## Finding the biaxial strain in the (0001) plane that gives CdGeO3 (R-3c) a chosen density

What biaxial strain in the (0001) plane brings the density of CdGeO3 (R-3c) to 7.27 g/cm³? We accept anything within 0.02 g/cm³ and find it with PBEsol calculations in GPAW 26.7.0. The list of possible settings is short: -2, -1, 0, +1 and +2 %. Nothing outside that list can be run.

A first run at 0 % gives 7.45 g/cm³. The result is too high. It helps to recall that stretching a crystal usually lowers its density. Following that, we try +1 %, which gives 7.36 g/cm³. A straight line through the two most recent points crosses the target at about +2.0 %. Running at the nearest setting, +2 %, gives 7.26 g/cm³. That is within the tolerance, and the search stops after three runs.